We search 10 crystals that contain titanium for one with a maximum zone-centre phonon frequency without LO shift of 283.11 cm⁻¹. A deviation of up to 20.00 cm⁻¹ is accepted. Each candidate is calculated in turn with PBE in GPAW.

The volume per atom of every candidate is known from earlier calculations. It is shown below.

```
candidate	structure	volume per atom (Å³)
LaTi2TaO8	I-4m2	13.43
TiAl3	I4/mmm	15.94
TiCoPtMo	F-43m	14.24
CaTiSO2	P4/mmm	15.05
TiFeSn	half-Heusler	18.34
TiAlCoMo	Pmmm	14.07
Ba2ZrTiO6	Fm-3m	14.02
Ti3Sn	Cu3Au type	18.04
MgTiO3	R3c	10.51
Ti2AlGa	P4/mmm	16.02
```

For crystals that contain titanium, earlier results link volume per atom and maximum zone-centre phonon frequency without LO shift. When the volume per atom is larger, the maximum zone-centre phonon frequency without LO shift is mostly lower. This guides the search.

TiFeSn is the first candidate. It gives a maximum zone-centre phonon frequency without LO shift of 235.17 cm⁻¹.

This is below the target. A smaller volume per atom should help. Ti2AlGa has a volume per atom of 16.02 Å³, and its result is 297.04 cm⁻¹.

This is within the tolerance of the target. This crystal is the one we were looking for.